To find the biaxial strain in the (110) plane at which Ce2SiSnO8 (I-4m2) had a minimum direct gap of 3.730 eV, within 0.008 eV, a series of PBE0 calculations was run in the unnamed code. The crystal structures had been relaxed with PBE before these calculations were made. Runs were possible at -2, -1, 0, +1 and +2 % and at no intermediate or further settings.

At +1 %, the first run gave 3.655 eV. The value lay below the target, but one run did not indicate the direction of change. A second run at 0 % gave 3.698 eV. A linear estimate from the last two runs put the target at about -0.7 %, so the next run was made at the nearest available setting, -1 %. It gave 3.735 eV. This was within the tolerance, and the search ended there.